### On the biaxial strain in the (110) plane required for a prescribed minimum direct gap of ScVO4 (I4_1/amd)

At which biaxial strain in the (110) plane does the minimum direct gap of ScVO4 (I4_1/amd) come to 2.619 eV, within 0.009 eV? This is determined from vdW-DF-C09 calculations carried out in SIESTA 5.4.2. All values refer to crystal structures that had been relaxed with HSE06 in an earlier step. The available runs are restricted to -3, -1.5, 0, +1.5 and +3 %, and no intermediate settings can be computed.

A first calculation at 0 % gives 2.666 eV.

As the result is too high and its dependence on the setting is not yet known, a second run follows at -1.5 %, which yields 2.713 eV.

Linear estimation from the last two results places the target near +1.5 %. The closest setting available is +1.5 %, where the value is 2.619 eV.

This value meets the target of 2.619 eV within the tolerance, and no further run is needed.